## Which of the crystals that contain indium has the wanted effective electron mass

The task: among 13 crystals that contain indium, find one with an effective electron mass of 0.19 mₑ, within 0.02 mₑ. Each candidate is calculated in turn with PBEsol in VASP 6.6.1.

Earlier calculations give the minimum direct gap of each candidate. The table lists them.

```
candidate        structure  minimum direct gap (eV)
Cs3RbLi2In2Cl12        R3m                    3.347
Al2GaIn2Sb5             Cm                    0.344
Ga3In5Se8               C2                    0.611
YInH6O6                P-6                    2.949
In2BN3              P6_3mc                    0.381
AlInP2                 R3m                    1.544
ScInO3                  Cc                    2.446
Sc2InN3               Immm                    1.575
Al2GaInN4           P4/mmm                    2.285
InSbO4              P3_121                    1.743
VIn2PO8               Amm2                    2.961
AlInO3                 R32                    2.784
In4SiO8               C2/m                    1.396
```

Among crystals that contain indium, a larger minimum direct gap mostly goes with a larger effective electron mass. Earlier results show this. We use it to pick the next candidate.

1. We start with YInH6O6. The result is 0.37 mₑ.
2. That is too high. So a crystal with a smaller minimum direct gap comes next: InSbO4, whose minimum direct gap is 1.743 eV. It gives 0.32 mₑ.
3. Above target, so the search turns to a smaller minimum direct gap. Ga3In5Se8 has 0.611 eV and gives 0.29 mₑ.
4. Too high. We move to a smaller minimum direct gap and pick Al2GaIn2Sb5 (0.344 eV). The result is 0.03 mₑ.
5. A straight line through the last two results puts the target at a minimum direct gap of about 0.508 eV. Of those left, In2BN3 comes nearest, at 0.381 eV. It gives 0.08 mₑ.

The search ends here without a match. From the results so far and the rule behind the search, the wanted crystal should have a minimum direct gap between 0.381 eV and 0.611 eV. None of the untried candidates falls in that range. The closest result came from Ga3In5Se8, at 0.29 mₑ.